### Finding a chosen Young's modulus in one of the crystals that contain copper

Goal: find among 11 crystals that contain copper one with a Young's modulus of 132.79 GPa within 6.00 GPa. Candidates are calculated one after another using MACE-MPA-0 in MACE.

For each candidate, the volume per atom is already known from earlier calculations. The values are:

| candidate | structure | volume per atom (Å³) |
|---|---|---|
| Cu6PtIr | P-6m2 | 12.79 |
| Ga2Cu2TeS3 | C2 | 21.30 |
| VCoCu | I4mm | 11.99 |
| VCu3 | P6_3/mmc | 12.71 |
| CuSe | P4_2/mmc | 21.18 |
| NiCuIr | P3m1 | 12.68 |
| TaCo3CuW | R3m | 12.58 |
| AlCuRh2 | Pmm2 | 13.59 |
| TaCo2Cu | P3m1 | 13.23 |
| LuYCu6 | R-3m | 16.97 |
| Al4CuAg | P4/mmm | 18.41 |

Known trend for crystals that contain copper: as volume per atom rises, Young's modulus mostly falls. The choice of candidates follows this.

TaCo2Cu is calculated first. It gives 116.23 GPa. The result is below the target. TaCo3CuW has a smaller volume per atom (12.58 Å³) and is tried next. It gives 208.76 GPa. Linear estimate: volume per atom about 13.11 Å³. Closest left: Cu6PtIr, at 12.79 Å³. Value: 135.07 GPa. This is the crystal the search was for. The search ends.